The task is to find, among 10 crystals of two elements, one with a maximum atomic spin moment of 1.816 μB, within 0.200 μB. Candidates are calculated one by one with r2SCAN+D3(BJ) in VASP. We start from earlier calculations of the density of states near the Fermi level. The table gives it for every candidate.

```
candidate	structure	DOS within 0.2 eV of the Fermi level (states/eV per atom)
CuF	I4/mmm	0.45
GdAs	rock salt	0.06
VTe2	P6_3/mmc	0.17
GdP	rock salt	0.06
GdN	rock salt	0.03
VS2	P6_3/mmc	0.16
VTe2	CdI2 type	0.74
MoO2	rutile	0.20
CoO2	CdI2 type	0.67
MoO2	I4_1/amd	0.31
```

The choice is guided by earlier results. For crystals of two elements, a higher density of states near the Fermi level mostly means a smaller maximum atomic spin moment.

First comes GdAs. The calculated maximum atomic spin moment is 6.787 μB. The result is above the target, so we pick a crystal with a higher density of states near the Fermi level. This is CuF, with 0.45 states/eV per atom. It yields 0.074 μB. Drawing a straight line through the last two points gives a density of states near the Fermi level near 0.35 states/eV per atom. MoO2 (I4_1/amd), at 0.31 states/eV per atom, is the nearest remaining choice. It yields 1.849 μB. The result matches the target within the tolerance. The search ends with this crystal after three runs.